**Biaxial strain in the (001) plane required for a target band gap in Cd2Sb2O7 (Fd-3m)**

Calculations with PBE in CP2K 2026.2 are used to find the biaxial strain in the (001) plane at which Cd2Sb2O7 (Fd-3m) has a band gap of 0.262 eV, within 0.008 eV. Runs are restricted to -3, -2, -1 and 0 %.

The first run, at 0 %, gives 0.203 eV. -2 % was chosen next and gave 0.310 eV. It was selected because the first run, made at an extreme setting, gave a value that was too low, which leaves only the settings on one side.

A straight-line estimate through the last two points gives about -1.1 %. The nearest available setting is -1 %, and it yields 0.258 eV. The result is close enough to 0.262 eV, so the search is ended. In total, three runs were made.